## Which of the crystals of space group C2/m has the wanted minimum direct gap

Which of 11 crystals of space group C2/m has a minimum direct gap of 2.127 eV, within 0.200 eV? We calculated the minimum direct gap one candidate at a time with PW91 in VASP. The geometries used here come from earlier relaxations with PBE. The mean atomic mass, already known for every candidate, is listed below.

```
candidate  mean atomic mass (u)
Pb5Te2Se3                152.81
V2Cd2O7                   39.88
Na3HF2                    18.00
Cd2As2O7                  44.24
Pb3SeS2                  127.45
Sc5AlN6                   27.98
Cd2Sb2O7                  52.76
Ga2O3                     37.49
Cd2P2O7                   36.25
LuScO3                    53.58
Al2O3                     20.39
```

The choice is guided by earlier results for crystals of space group C2/m, in which a higher mean atomic mass mostly came with a smaller minimum direct gap.

1. The search began with V2Cd2O7, with a result of 2.608 eV.
2. This is too high, so we turned to a crystal with a higher mean atomic mass: Cd2Sb2O7, whose mean atomic mass is 52.76 u, gives 1.429 eV.
3. A straight line through the last two results puts the target at a mean atomic mass of about 45.13 u. Of the remaining candidates, Cd2As2O7 (44.24 u) comes nearest, and it gives 2.007 eV.

The result falls within the tolerance, so this is the crystal the search was looking for.